Lattice parameter a of AuSn (NiAs type) as a function of share of Au replaced by Ni

The target is a lattice parameter a of 4.2122 Å for AuSn (NiAs type), to within 0.0200 Å. The setting varied is share of Au replaced by Ni, and each run uses PET-OMat-S in UPET. Calculations are available only at the following settings: 0, 16.7, 50, 83.3 and 100 %.

Starting at 16.7 % yields 4.3753 Å. Since one run cannot show the direction, a second is made at 83.3 % after this high value. It returns 4.0663 Å. The last two runs, joined by a straight line, point to roughly 52 %. 50 % is the closest setting available and yields 4.2011 Å. With that, the result lies within the tolerance, and the search stops after three runs.